The task is to find the pressure that brings the mean nearest-neighbour distance of ZrMo3N4 (P-3m1) to 2.1746 Å, within 0.0010 Å. Calculations with PET-OMat-S in UPET 0.3.1 answer it. We restrict the search to 0, 3, 6, 9 and 12 GPa, since the setup allows runs at these settings only.

We start at 3 GPa and get 2.1812 Å.

The result so far is too high. Since pressure usually brings the atoms closer together, the search moves to 6 GPa, which gives 2.1749 Å. This is within the tolerance, so the search ends.